Picking a crystal from crystals that contain cadmium by its formation energy

Among 13 crystals that contain cadmium, the search looks for one whose formation energy comes to −1.231 eV/atom, give or take 0.060 eV/atom, calculating candidates one by one with LDA in CP2K 2026.2.

What earlier calculations tell us about the mean nearest-neighbour distance of the candidates is summarised in this table.

```
candidate,structure,mean nearest-neighbour distance (Å)
CdBiO3,R3,2.18
Cd4Se3S,Cm,2.57
Zn5CdS5O,P3m1,2.23
ZrCd2,cubic Laves,2.94
Cd2Ag2AsPO8,Amm2,1.80
Cd3SnBr8,P-6m2,2.84
CsCdF3,cubic perovskite,2.39
Al2CdSnO6,P-6m2,1.98
CdSn3O4,Amm2,2.15
CdHgTeS,Pmm2,2.61
MgZn2CdO4,Amm2,1.97
Cd2HgTe2Se,P3m1,2.71
CdGeBr2O2,Pmm2,2.17
```

Earlier results for crystals that contain cadmium offer a useful guide: among them, a larger mean nearest-neighbour distance mostly goes with a higher formation energy. That pattern shapes the choice of which candidate to try.

1. The calculation begins with Cd2Ag2AsPO8 and returns −1.380 eV/atom.
2. The value lies below the target. A larger mean nearest-neighbour distance is needed, and Al2CdSnO6, with 1.98 Å, gives −1.813 eV/atom.
3. Contrary to the rule of thumb, Al2CdSnO6 lands further from the target, a reminder that the mean nearest-neighbour distance does not tell the whole story. The search continues from here. Since the value is below the target, the search moves to a crystal with a larger mean nearest-neighbour distance, namely Zn5CdS5O (2.23 Å), which gives −0.914 eV/atom.
4. A straight line through the last two results puts the target at a mean nearest-neighbour distance of about 2.14 Å. Of the crystals left, CdSn3O4 comes closest with 2.15 Å, and it gives −1.247 eV/atom.

That falls inside the tolerance, so this is the crystal the search set out to find.